The task was to determine at which strain along [110] under uniaxial stress Sn (I4_1/amd) has a volume per atom of 27.244 Å³ to within 0.010 Å³. I answered it with PBEsol runs in SIESTA 5.4.2. The available settings are limited to -2.4, -1.6, -0.8 and 0 %, and I have no runs at any other value.

Starting point: 0 %, result 27.393 Å³.

The value so far is too high. Since stretching a crystal usually gives it more volume, I moved to -1.6 %, which gave 27.241 Å³.

The result lies within the tolerance of the target, so no further runs are needed.

Interpolating between the runs, exactly 27.244 Å³ would be reached at about -1.568 %.